Aim: among 16 crystals of space group R-3m, find one with a mean nearest-neighbour distance of 3.10 Å, within 0.05 Å. Candidates are calculated one by one with rSCAN in VASP.

The mean atomic mass of each candidate is already known:

```
candidate,mean atomic mass (u)
NaScO2,25
ZrHfO4,56
Sb,122
CaSnS2,56
NaSbTe2,100
IrMo,144
Si3Ge3N8,30
TaMo2B6,49
Al4AgPtRu2,77
RbBiS2,90
Bi,209
Zr2Hf2VN5,66
Zr2Ti4NbN7,40
ZrGeO4,38
InAgO2,64
In2CN,64
```

Earlier results for crystals of space group R-3m show that a higher mean atomic mass mostly goes with a larger mean nearest-neighbour distance, which guides the choice.

1. First up is Zr2Ti4NbN7, at 2.17 Å.
2. The result is too low. Next comes IrMo, whose mean atomic mass is higher (144 u). It gives 2.75 Å.
3. A straight line through the last two results puts the target at a mean atomic mass of about 207 u. Of those left, Bi comes nearest (209 u) and gives 3.08 Å.

This crystal fits the target, so the search stops here.